Target: a Young's modulus of 67 GPa, with a tolerance of 5 GPa. Candidates: 12 crystals that contain palladium. Each is calculated in turn with MACE-MPA-0 in MACE.

From earlier calculations, the formation energy of each candidate is already known:

| candidate | structure | formation energy (eV/atom) |
|---|---|---|
| Mn2Ni4AuPd | Pmmm | -0.08 |
| Fe4Co3Pd | Cmmm | -0.01 |
| Cu4PdSn | C2 | -0.09 |
| FePd3 | I4/mmm | -0.10 |
| Co3Ni2Pd | P3m1 | 0.07 |
| NiCuPdSn | Pmn2_1 | -0.23 |
| Pd5Pt3Ge8 | Pm | -0.47 |
| Fe12PdPt3 | I4/mmm | -0.04 |
| CoPdPt2Si2Ge2 | Pm | -0.52 |
| Y4AlPd4Bi | P4/m | -0.87 |
| Hf2CoPd3Si4 | C222 | -0.72 |
| NiPdGe | P3m1 | -0.31 |

We choose candidates with one rule in mind: in earlier results for crystals that contain palladium, those with a higher formation energy mostly had a higher Young's modulus.

1. The calculation for Fe12PdPt3, our first candidate, gives a Young's modulus of 122 GPa.
2. That result is too high, so a crystal with a lower formation energy comes next: NiPdGe, whose formation energy is -0.31 eV/atom. It gives 69 GPa.

The result is close enough to 67 GPa, so we have found the crystal we were after.